### Finding a target formation energy among crystals that contain zirconium

Goal: pick, from 11 crystals that contain zirconium, a crystal with a formation energy of -0.44 eV/atom within 0.10 eV/atom. The formation energy comes from LDA runs in Quantum ESPRESSO, one candidate at a time. The following table gives the mean nearest-neighbour distance of the candidates, taken from earlier calculations.

```
candidate              mean nearest-neighbour distance (Å)
ZrPdSn (half-Heusler)                                2.710
ZrHfTiGeO8 (I-4)                                     1.910
ZrHfO4 (Pmmn)                                        2.065
ZrHfV2Si4 (Pm)                                       2.468
ZrHfAl4 (F-43m)                                      2.755
ZrHfCo4 (F-43m)                                      2.504
CaZrCo5Ni5 (Cmm2)                                    2.383
NaZrNbPbO6 (F-43m)                                   2.149
Zr2Hf2C3N (R3m)                                      2.268
ZrTiN2 (P4/mmm)                                      2.181
ZrTiN2 (R-3m)                                        2.154
```

The choice draws on earlier results for crystals that contain zirconium: where the mean nearest-neighbour distance is larger, the formation energy is mostly higher as well.

First, Zr2Hf2C3N yields -1.32 eV/atom.

The value undershoots, so we select ZrHfV2Si4, whose mean nearest-neighbour distance of 2.468 Å is larger. This gives -0.68 eV/atom.

The straight line through the two latest results hits the target near a mean nearest-neighbour distance of 2.543 Å. ZrHfCo4, at 2.504 Å, is the nearest remaining choice and returns -0.41 eV/atom.

This crystal fits the target of -0.44 eV/atom, and the search stops here.